Target: density of TiS (NiAs type) equal to 4.659 g/cm³, tolerance 0.007 g/cm³. Variable: biaxial strain in the (0001) plane. Method: LDA. Program: VASP 6.6.1. Runs are available only at the following settings: 0, +0.75, +1.5 and +2.25 %.

The first run is made at 0 % and gives 4.746 g/cm³. As stretching a crystal usually lowers its density, a value that is too high indicates on which side to continue. The next run uses +0.75 % and yields 4.700 g/cm³. A straight line through the two most recent results crosses the target at approximately +1.42 %. Calculated at +1.5 %: 4.655 g/cm³. The tolerance is met. No further runs are made.

Summary of all runs, in the order carried out:

| strain (%) | density (g/cm³) |
|---|---|
| 0 | 4.746 |
| 0.75 | 4.700 |
| 1.5 | 4.655 |